**Adjusting pressure to reach a chosen band gap in AlB3N4 (Imm2)**

For AlB3N4 (Imm2), I searched for the pressure that brings the band gap to 2.03 eV ± 0.01 eV. All runs used PBE+D2 in Quantum ESPRESSO 7.5. The crystal structures were relaxed beforehand with PBE+D3(BJ). I can only run calculations at the following settings: 0, 0.5, 1, 1.5 and 2 GPa.

I began with a run at 0 GPa, which gave 2.28 eV. Because the first result was too high at the extreme setting, only one side of the range is left to search. I took 1 GPa next and obtained 2.13 eV.

A straight line through the last two runs reaches the target at about 1.67 GPa. The nearest available setting is 1.5 GPa, which gave 2.07 eV. The linear estimate from the two latest runs is 1.83 GPa. Taking the nearest setting, 2 GPa, I obtained 2.01 eV. This search stops without a setting that meets the tolerance. The target of 2.03 eV falls between the results of the adjacent settings 1.5 GPa and 2 GPa, and neither is close enough. The best available is 2 GPa, which gave 2.01 eV. A linear estimate between them places the target at about 1.83 GPa.